Among 8 films with (110) faces that contain tin, we look for one whose surface energy is 1.1 J/m², give or take 0.1 J/m², using CHGNet 0.3.0 in the chgnet package to calculate one candidate after another.

From earlier calculations, the mean nearest-neighbour distance of each candidate is already known:

```
candidate     crystal structure   film  mean nearest-neighbour distance (Å)
TiCo2Sn(110)            Heusler  8.5 Å                                2.430
SnSe(110)             rock salt  4.2 Å                                2.793
ZrNiSn(110)        half-Heusler  6.4 Å                                2.617
Sn(110)                     fcc  8.4 Å                                3.181
SnPbTe2(110)             P4/mmm  6.4 Å                                3.008
MnNi2Sn(110)            Heusler  8.4 Å                                2.507
Fe3Sn(110)                Fm-3m  6.3 Å                                2.558
SnO2(110)              I4_1/amd  7.1 Å                                2.024
```

A pattern from earlier results for films with (110) faces that contain tin helps here: those whose mean nearest-neighbour distance is larger mostly have a surface energy that is lower. The search starts with SnSe(110), whose surface energy turns out to be 0.1 J/m². Since the result is too low, the search turns to SnO2(110), whose mean nearest-neighbour distance is smaller at 2.024 Å. Its result is 1.0 J/m². This crystal meets the target, and the search stops here.